Calculations with PBEsol in the unnamed plane-wave code were used to establish at which pressure the lattice parameter a of Si7Ge3Sn4 (R3m) comes to 3.99 Å, with a tolerance of 0.01 Å. No settings other than 0, 1.5, 3 and 4.5 GPa are accessible in the calculations.

The first setting tested was 0 GPa, giving 4.08 Å. As the result is too high and pressure usually shortens the lattice parameters, the search was moved accordingly. With 1.5 GPa, 4.04 Å was obtained. Joining the last two results by a straight line puts the target at roughly 3.4 GPa. At 3 GPa, the nearest available setting, the result was 4.02 Å. From a straight line through the last two points, the target is expected at approximately 5.2 GPa, so the nearest available setting, 4.5 GPa, was used next, giving 3.99 Å. The required value of 3.99 Å is reproduced within the tolerance. No further settings were tried.